A wanted shear modulus among crystals with the zinc-blende structure: work so far

Among 9 crystals with the zinc-blende structure, I am looking for one with a shear modulus of 29.3 GPa, within 1.0 GPa. I calculate the shear modulus one candidate at a time with r2SCAN+D4 in the unnamed code. Earlier calculations already provide the mean nearest-neighbour distance of each candidate. I list these values here.

| candidate | mean nearest-neighbour distance (Å) |
|---|---|
| InAs | 2.636 |
| AlAs | 2.451 |
| CdSe | 2.646 |
| CuBr | 2.437 |
| AgBr | 2.690 |
| CdTe | 2.827 |
| GaAs | 2.444 |
| CdS | 2.536 |
| BAs | 2.064 |

Among crystals with the zinc-blende structure, earlier results show that a larger mean nearest-neighbour distance mostly goes with a lower shear modulus. I let this guide which candidate to try.

First I calculated BAs, and the shear modulus is 139.3 GPa. Above target, so the next candidate is InAs, with a larger mean nearest-neighbour distance of 2.636 Å. It gives 29.0 GPa. This is the crystal I was looking for, so the search ends after two runs.